### Which of the crystals that contain platinum has the required mean nearest-neighbour distance

Using PBEsol in GPAW, we calculate the mean nearest-neighbour distance of 12 crystals that contain platinum one by one until we find a value within 0.030 Å of 2.790 Å.

The table below gives the known mean atomic mass of each candidate.

<table>
<tr><th>candidate</th><th>structure</th><th>mean atomic mass (u)</th></tr>
<tr><td>Al4Co2PtRu</td><td>Cmmm</td><td>65</td></tr>
<tr><td>SrPt3O6</td><td>Cmmm</td><td>77</td></tr>
<tr><td>TiPtSn</td><td>half-Heusler</td><td>121</td></tr>
<tr><td>VPt8</td><td>I4/mmm</td><td>179</td></tr>
<tr><td>K4NiPtH4</td><td>P4/mmm</td><td>41</td></tr>
<tr><td>PtW2</td><td>fluorite</td><td>188</td></tr>
<tr><td>CoCu2Pt</td><td>P4mm</td><td>95</td></tr>
<tr><td>AuPt3</td><td>Cu3Au type</td><td>196</td></tr>
<tr><td>Al2CoPt</td><td>P4/mmm</td><td>77</td></tr>
<tr><td>Co2NiPtSi4</td><td>Pm</td><td>60</td></tr>
<tr><td>LaCoPtSi2</td><td>I-4m2</td><td>90</td></tr>
<tr><td>HfPt</td><td>CsCl type</td><td>187</td></tr>
</table>

Earlier results for crystals that contain platinum show that those with a higher mean atomic mass mostly have a larger mean nearest-neighbour distance. We use this to guide the choice of the next candidate. Starting with SrPt3O6, we obtain 2.038 Å. Too low. We move to a crystal with a higher mean atomic mass, namely AuPt3 (196 u), which gives 2.803 Å. That meets the requirement, and this crystal is the one the search was after. The search took two runs.